We search for the biaxial strain in the (001) plane that brings the band gap of SnCO4 (Cc) to 2.349 eV ± 0.005 eV, using PBE in VASP 6.6.1. Before these calculations, the structures were relaxed with PBEsol. The accessible settings are limited to -2, -1, 0, +1 and +2 %.

Starting from 0 % gives 2.372 eV. The value is above the target. To see the direction of change, the next run is at +2 %, which gives 2.325 eV. The last two runs, joined by a straight line, point to about +1.0 %. At +1 %, the nearest setting available, the result is 2.348 eV. The tolerance is met, and the search concludes.